We look for a crystal among 12 crystals of space group Cm that contain carbon whose density is 3.331 g/cm³, to within 0.300 g/cm³. Each candidate is calculated separately with PBEsol, using VASP 6.6.1.

Before the search, the mean atomic mass of each candidate is available. The values are these:

\begin{tabular}{lr}
\hline
candidate & mean atomic mass (u) \\
\hline
Ta2NbWMo2C3N3 & 76 \\
Si7Ge2SnC2 & 40 \\
CuAg2Se3C3N3 & 50 \\
Si5Ge2Sn2C & 54 \\
Ti5GeSnC5 & 41 \\
Si6SnC & 37 \\
Si4PbC5 & 38 \\
CsRb3Pd2C4 & 65 \\
Si4GeSn2PbC4 & 56 \\
TaWCN & 98 \\
CuAg2Se2C3SN3 & 46 \\
Ti3Ta2CN4 & 57 \\
\hline
\end{tabular}

Among crystals of space group Cm that contain carbon, a higher mean atomic mass mostly goes with a higher density, as earlier results show. We use this to choose which candidate to calculate.

The first calculation, for CsRb3Pd2C4, gives 4.075 g/cm³. We are above the target and go to a lower mean atomic mass: the calculation for Ti3Ta2CN4, with a mean atomic mass of 57 u, yields 9.337 g/cm³. The result for Ti3Ta2CN4 moved away from the target, against the rule of thumb. So the mean atomic mass is not all that counts. We continue the search. Since we are above the target, we move to a lower mean atomic mass. Si6SnC, at 37 u, gives 3.386 g/cm³. The search is complete: this is the crystal we were after, found after three runs.